Let's search 13 crystals that contain cadmium for one whose transverse speed of sound comes to 1.379 km/s, within 0.040 km/s, calculating one candidate at a time with PBEsol in GPAW. From earlier calculations we already know the mean nearest-neighbour distance of each candidate:

```
candidate                   mean nearest-neighbour distance (Å)
CdSiP2 (I-42d)                                           2.3272
CdHg2Se3 (Cmc2_1)                                        2.6411
Cs2CdPbBr6 (Fm-3m)                                       3.0077
RbCdBr3 (cubic perovskite)                               2.9510
CdHgS2 (P3m1)                                            2.5310
CdCuO2 (P4/mmm)                                          2.2352
MgCd2SeS2 (P3m1)                                         2.5025
Cd4TeSeS2 (I-4)                                          2.5722
Cd4TeSe2S (Pm)                                           2.6010
CaCd2As2 (P-3m1)                                         2.7566
ScCdPS (R3m)                                             2.4806
Cd2SeS (I-42d)                                           2.5490
ZnCdTe2 (P3m1)                                           2.6730
```

We can lean on earlier results here. For crystals that contain cadmium, a larger mean nearest-neighbour distance mostly comes with a lower transverse speed of sound.

We start with Cd4TeSe2S, whose transverse speed of sound comes out as 1.673 km/s. The result exceeds the target, and the search turns to a larger mean nearest-neighbour distance. The choice is ZnCdTe2, at 2.6730 Å, which yields 1.749 km/s. Here the rule of thumb fails, since ZnCdTe2 ends up further from the target, so something besides the mean nearest-neighbour distance plays a part. Since the result is above the target, the next candidate should have a larger mean nearest-neighbour distance. We choose CaCd2As2 (2.7566 Å), which gives 2.325 km/s. So CaCd2As2 is a step the wrong way, which tells us there's more to this than the mean nearest-neighbour distance. Since the value was too high, the next candidate had a larger mean nearest-neighbour distance. This was Cs2CdPbBr6, with a mean nearest-neighbour distance of 3.0077 Å, and it gave 1.412 km/s. So the search is over, since this crystal is the one being looked for.